## Setting the strain along [0001] under uniaxial stress to match a wanted mean nearest-neighbour distance for Zn4Te3Se (R3m)

This search looks for the strain along [0001] under uniaxial stress that brings the mean nearest-neighbour distance of Zn4Te3Se (R3m) to 2.5757 Å within 0.0006 Å, using UPET 0.3.1 with PET-MAD-S 1.6. Calculations are possible at -1.5, -0.75, 0, +0.75 and +1.5 %, and at no other settings.

Running at 0 % first, we obtain 2.5726 Å. The current result is too low. It is known that stretching a crystal usually moves its atoms apart, so the search continues with +0.75 %. This gives 2.5758 Å. The result falls within the tolerance, which completes the search.